Calculations with G0W0@PBE in VASP serve to establish the strain along [0001] under uniaxial stress at which AlN (wurtzite) attains a band gap of 5.550 eV, within 0.002 eV. Geometries were taken from a prior relaxation with PBE. The available runs are restricted to the settings -1.6, -0.8, 0, +0.8 and +1.6 %.

Starting at 0 %, the calculation returns 5.545 eV. As the value is too low and its dependence on the setting is not yet known, the next run is placed at +1.6 %. It gives 5.515 eV.

The last step moved away from the target, so the next run is at -0.8 %, on the other side. It gives 5.549 eV. The result agrees with the target of 5.550 eV within the tolerance, so no further run is needed.